## Finding the biaxial strain in the (010) plane that gives GaIn3As2P2 (Cm) a chosen in-plane stress

For GaIn3As2P2 (Cm), we look for the biaxial strain in the (010) plane at which the in-plane stress comes to −1.959 GPa, within 0.200 GPa. Each run is a calculation with WC in SIESTA. Calculations are available only at the following settings: -1.6, -0.8, +0.8 and +1.6 %.

Our starting point is +1.6 %, which gives 1.897 GPa. The value so far is too high. Since more stretching needs more tensile stress, the next setting should lie on the side this indicates, so we try +0.8 %. It gives 0.938 GPa. A linear estimate from the last two runs puts the target at about −1.62 %. The nearest setting we can use is −1.6 %, and it gives −2.043 GPa. The result lies within the tolerance, so no further runs are needed.